**Finding the biaxial strain in the (010) plane at which TiReMo2S8 (Pmm2) reaches a target in-plane stress**

Here the biaxial strain in the (010) plane is varied until the in-plane stress of TiReMo2S8 (Pmm2) comes to -1.2 GPa, allowing 0.2 GPa either way. Each run is a PBE+D3(BJ) calculation in the unnamed plane-wave code. Runs can be set up at -1, -0.5, +0.5 and +1 %, but not at any setting other than these.

At +0.5 % the result is 1.1 GPa. The value so far is too high. Since more stretching needs more tensile stress, the next setting to try is -1 %, which gives -2.3 GPa. From a straight line through the two most recent results, the target should be at about -0.51 %. The run at -0.5 %, as close as possible to that, gives -1.1 GPa. This result is close enough to -1.2 GPa, and the search ends after three runs.